Question: at which biaxial strain in the (010) plane does the strain normal to the plane of AlGa2InP4 (Cm) reach -0.517 %, within 0.100 %? I answer it with PBE calculations in VASP 6.6.1. My calculations are restricted to -2, -1, +1 and +2 %, so the answer has to come from those runs.

Run 1, at +2 %, gives -1.033 %.
A crystal that is stretched in a plane usually gets thinner across it. With the current value too low, that points me to +1 %, and the run there gives -0.543 %.
The result matches the target of -0.517 % closely enough, so I end the search.